Tuning ZrO2 (P2_1/c) to a target lattice parameter c by way of the pressure

Goal: find the pressure at which the lattice parameter c of ZrO2 (P2_1/c) reaches 5.2046 Å, within 0.0100 Å. Calculations with PET-OMAD-S in UPET answer this. Calculations are available at 0, 3, 6 and 12 GPa and at no other settings.

At 0 GPa the result is 5.2906 Å.

Next run: 6 GPa, chosen because the value is too high and pressure usually shortens the lattice parameters. It gives 5.1362 Å.

The last two runs give a linear estimate of about 3.3 GPa. Nearest available: 3 GPa, with 5.2022 Å.

Target reached within the tolerance after three runs, so no further runs are needed.